Among 11 films that contain sulfur, one with a surface energy of 0.31 J/m², within 0.04 J/m², is wanted. Calculations with PET-MAD-S 1.6+D3(BJ) in UPET treat one candidate at a time.

For each candidate, the mean nearest-neighbour distance is already known from previous calculations. The table below shows these values.

```json
[
  {"candidate": "Al2CS(11-20)", "crystal structure": "R3m", "film": "3.4 Å", "mean nearest-neighbour distance (Å)": 2.00},
  {"candidate": "Zn3Se2S(11-20)", "crystal structure": "P3m1", "film": "8.0 Å", "mean nearest-neighbour distance (Å)": 2.33},
  {"candidate": "Ba2MgSO6(110)", "crystal structure": "Fm-3m", "film": "8.2 Å", "mean nearest-neighbour distance (Å)": 1.93},
  {"candidate": "NaBiS2(010)", "crystal structure": "Fdd2", "film": "5.8 Å", "mean nearest-neighbour distance (Å)": 2.59},
  {"candidate": "Cd2HgTe2S(010)", "crystal structure": "Imm2", "film": "4.5 Å", "mean nearest-neighbour distance (Å)": 2.63},
  {"candidate": "Ag2GeS3(010)", "crystal structure": "Cmc2_1", "film": "10.6 Å", "mean nearest-neighbour distance (Å)": 2.28},
  {"candidate": "GaCuS2(110)", "crystal structure": "I-42d", "film": "7.6 Å", "mean nearest-neighbour distance (Å)": 2.23},
  {"candidate": "In2CS(11-20)", "crystal structure": "P3m1", "film": "3.8 Å", "mean nearest-neighbour distance (Å)": 2.19},
  {"candidate": "Ba2S3(110)", "crystal structure": "I4_1md", "film": "4.3 Å", "mean nearest-neighbour distance (Å)": 2.62},
  {"candidate": "Zn3SeS2(010)", "crystal structure": "Imm2", "film": "11.6 Å", "mean nearest-neighbour distance (Å)": 2.30},
  {"candidate": "MgNb2S4(001)", "crystal structure": "Pnnm", "film": "8.4 Å", "mean nearest-neighbour distance (Å)": 2.41}
]
```

Among films that contain sulfur, a larger mean nearest-neighbour distance has in earlier results mostly gone together with a lower surface energy. The search draws on this tendency.

1. For MgNb2S4(001), the first candidate, the calculation yields 1.81 J/m².
2. This is too high, so a crystal with a larger mean nearest-neighbour distance comes next. It is Cd2HgTe2S(010), with a mean nearest-neighbour distance of 2.63 Å, and it gives 0.32 J/m².

The tolerance is satisfied. The search ends with this crystal.